Our target is a formation energy of -2.6330 eV/atom for SiO2 (P6_3/mmc), with a tolerance of 0.0700 eV/atom. The setting we vary is the share of Si replaced by Ge, and each run uses SevenNet-0 in SevenNet. In this workflow the setting can take the values 0, 25, 50, 75 and 100 % and nothing in between.

The search begins with a run at 100 %, which gives -1.5433 eV/atom.

The first run used the setting at one end of the available range, and its result was too high. That leaves only the settings on one side, so the workflow moves on to 75 %, which gives -1.8569 eV/atom.

The result moved toward the target without reaching it, so the next run goes further, to 50 %, and gives -2.1866 eV/atom.

From a straight line through the last two points, the target should lie near 16 %. The nearest setting we can use is 25 %, and it gives -2.5021 eV/atom.

Still short of the target after a step in the right direction, we go on to 0 %. The result is -2.8340 eV/atom.

At this point the search has run out of settings to try. The results for 0 % and 25 %, which sit next to each other, lie on either side of -2.6330 eV/atom, but both fall outside the tolerance. We report 25 % as the closest, with -2.5021 eV/atom, and note that linear interpolation would place the target near 15 %.